# Finding the biaxial strain in the (0001) plane that gives W2MoS6 (P3m1) a target band gap

This brief looks for the biaxial strain in the (0001) plane at which W2MoS6 (P3m1) has a band gap of 0.5 eV, to within 0.1 eV. The calculations use rVV10 and are run with the unnamed plane-wave code. For reference, the available settings are -3, -1.5, 0, +1.5 and +3 %, and no others.

We begin at 0 %, which gives 0.8 eV.

With the value too high and only one point so far, we add a run at +1.5 %, which gives 0.5 eV.

The search is complete: +1.5 % gives 0.5 eV, within the tolerance.